Searching among crystals that contain selenium for a crystal with a chosen band gap

Which of 11 crystals that contain selenium has a band gap of 2.063 eV, to within 0.080 eV? The band gap is calculated for one candidate after another with LAK in VASP. As input, the calculations used structures previously relaxed with LDA. Known values of mean atomic mass for the candidates are collected below.

| candidate | structure | mean atomic mass (u) |
|---|---|---|
| Zn3Cd2Se2S3 | R3m | 67.51 |
| Li7TaSe6 | R3 | 50.24 |
| Na2Bi2Se3S | Imm2 | 91.61 |
| CsHgSbSe3 | Cmc2_1 | 115.36 |
| Pb4Te2SeS | C2/m | 149.38 |
| Cs4WSeO6 | P3 | 74.20 |
| Cs2Hg2Sb2Se3S3 | Cm | 103.63 |
| GeSe2 | Fdd2 | 76.86 |
| NiSe | NiAs type | 68.83 |
| Cs2Rb2WSeO6 | P3 | 66.30 |
| CsRb3WSeO6 | P3 | 62.34 |

Guiding the choice is a rule from earlier results for crystals that contain selenium: as mean atomic mass rises, band gap mostly falls. The search begins with Na2Bi2Se3S, which gives 1.002 eV. The value lies below the target. A candidate with a lower mean atomic mass is needed. CsRb3WSeO6, at 62.34 u, gives 3.007 eV. Next, GeSe2 is chosen, since its mean atomic mass of 76.86 u lies nearest to the 76.12 u given by a straight line through the last two results. It gives 2.060 eV. Being within the tolerance, this crystal concludes the search.